### ZrN (rock salt): finding the share of Zr replaced by Hf that gives a chosen Debye temperature

The question here is at which share of Zr replaced by Hf the Debye temperature of ZrN (rock salt) reaches 616.83 K, within 6.00 K. We answer it with PET-OMAD-S calculations in UPET. The calculations are restricted to the following settings: 0, 25, 50, 75 and 100 %.

Starting at 100 %, we obtain 495.14 K.

Since the value from the first run is too low and that run already used the end of the range, every remaining candidate lies on one side. The next candidate, 50 %, gives 540.07 K.

The last step went the right way but not far enough, so the next run is at 25 %, further on. It gives 576.81 K.

Since the result is closer but still short of the target, we continue to 0 %, which yields 618.68 K.

This is within the tolerance, and the search ends with four runs in total.